The question here is which biaxial strain in the (0001) plane sets the mean nearest-neighbour distance of Ga4As3P (R3m) to 2.4546 Å, within 0.0009 Å, and we answer it with PET-OMat-S calculations in UPET 0.3.1. Calculations are possible at -0.5, 0, +0.5 and +1 % and at no intermediate or further settings.

The search begins at 0 %, where the result is 2.4478 Å. The current result is too low. It is known that stretching a crystal usually moves its atoms apart. The search accordingly steps to +1 %, where the value becomes 2.4597 Å. From a linear estimate through the last two runs, the target lies at about +0.57 %. The closest setting we can use is +0.5 %, which gives 2.4544 Å. With this value inside the tolerance, no further run is needed.